### Screening crystals of three elements for a given Debye temperature

We search 10 crystals of three elements for a Debye temperature of 683.06 K, within 20.00 K, calculating one candidate after another with PBE as implemented in VASP 6.6.1.

For reference, the following table lists the volume per atom of each candidate, taken from earlier calculations.

```
candidate                  volume per atom (Å³)
Mg2ZnS3 (P3m1)                           22.081
TiAlCo2 (P4/mmm)                         12.490
YSc5N6 (C2/m)                            12.091
TaMoN2 (P6_3/mmc)                        10.544
AlGa2N3 (P-3m1)                           9.309
AlBiO3 (cubic perovskite)                10.866
YAlN2 (P3m1)                             14.362
HfGeO4 (Cmmm)                            11.263
TiWC2 (P4/mmm)                           10.258
LiInS2 (I-42d)                           23.322
```

For crystals of three elements, a larger volume per atom has mostly gone along with a lower Debye temperature in earlier results. That trend guides which candidate to try.

Our first calculation, for Mg2ZnS3, yields 350.00 K.

Too low, so a smaller volume per atom is called for. The next choice is TiAlCo2, at 12.490 Å³, and it yields 536.72 K.

With the result below the target, we try AlGa2N3, whose volume per atom of 9.309 Å³ is smaller. Its result is 782.33 K.

A linear estimate through the two most recent results gives a volume per atom of about 10.595 Å³. Of the candidates still available, TaMoN2 lies nearest at 10.544 Å³, and its result is 670.62 K.

That makes it the crystal the search was after, and it ends after four runs.